Screening crystals of space group I4_1/amd by elastic constant C12

There are 16 candidates, all crystals of space group I4_1/amd. The goal is an elastic constant C12 of 184 GPa, with a tolerance of 7 GPa. Calculations use PBEsol in the unnamed plane-wave code, one crystal at a time. Earlier calculations supply the formation energy for each candidate. The table below gives them.

```
candidate,formation energy (eV/atom)
TaGaO4,-2.4053
CaHfN2,-1.6015
TiO2,-3.1352
BSbO4,-1.7186
WB,-0.4297
PaYO4,-3.8027
TiB,-0.8651
TaBO4,-2.7948
ZnAu2O4,-0.4512
MnB,-0.5414
MoB,-0.5681
HfCuN2,-0.7496
Co3Ni2Pt,-0.0255
HfTiC2,-0.9092
HfNbC2,-0.8344
Sc2N,-1.3555
```

Among crystals of space group I4_1/amd, a higher formation energy mostly goes with a higher elastic constant C12. Earlier results show this. The choice of candidate follows it.

Candidate one is HfTiC2. Result: 109 GPa. This undershoots. The search turns to WB, whose formation energy is higher at -0.4297 eV/atom. The result is 245 GPa. Linear estimate for the formation energy: about -0.6448 eV/atom. Nearest remaining candidate: MoB, at -0.5681 eV/atom. Result: 208 GPa. Too high. TiB, with a lower formation energy of -0.8651 eV/atom, comes next. It yields 98 GPa. That is too low. The next candidate has a higher formation energy: HfCuN2, at -0.7496 eV/atom. It gives 189 GPa. This crystal fits the requirement. No further candidates are needed.